At what pressure does RuPbO3 (cubic perovskite) attain a mean nearest-neighbour distance of 2.149 Å, to within 0.002 Å? Calculations with PBE in the unnamed code are used to answer this. Calculations are available only at the following settings: 0, 2.5, 5, 7.5 and 10 GPa.

The initial setting is 0 GPa. This gives 2.160 Å. So far the value is too high. It is known that pressure usually brings the atoms closer together. The search therefore moves to 5 GPa, and the result is 2.139 Å.

A linear estimate from the two latest runs gives approximately 2.6 GPa. The nearest available setting is 2.5 GPa, where the result is 2.149 Å. With this result inside the tolerance, the search is complete after three runs.